**On locating a prescribed transverse speed of sound among crystals of space group R3 that contain sulfur**

Among 10 crystals of space group R3 that contain sulfur, a crystal is sought whose transverse speed of sound is 2.120 km/s, to within 0.050 km/s. For this purpose the transverse speed of sound is calculated candidate by candidate with MACE-MPA-0 using MACE 0.3.16.

The table below lists the known mean atomic mass of each candidate.

```
candidate,mean atomic mass (u)
Al3GaS6,34.30
Zr4Te3SO4,70.31
AlIn3S6,56.38
Sc2AlInS6,42.41
InSnPS6,50.76
ScAl2GaS6,36.10
ZnCd5Se4S2,83.95
MnSnS3,53.97
Mg2TiGeS6,36.15
Zr4TeS3O4,54.39
```

The choice is guided by a trend seen in earlier results for crystals of space group R3 that contain sulfur: among them, a higher mean atomic mass mostly goes with a lower transverse speed of sound.

The first candidate is ScAl2GaS6, for which a transverse speed of sound of 3.332 km/s is obtained. To lower the result, a crystal with a higher mean atomic mass is required, and Zr4Te3SO4, with 70.31 u, is selected. It gives 2.189 km/s. This result is too high, so a crystal with a higher mean atomic mass is taken next: ZnCd5Se4S2, with a mean atomic mass of 83.95 u. It gives 1.761 km/s. For a target of 2.120 km/s, the results and the rule of the search point to a mean atomic mass between 70.31 u and 83.95 u. None of the candidates not yet computed has a mean atomic mass in this range, and the search was therefore concluded after three runs. The closest result was that of Zr4Te3SO4, at 2.189 km/s.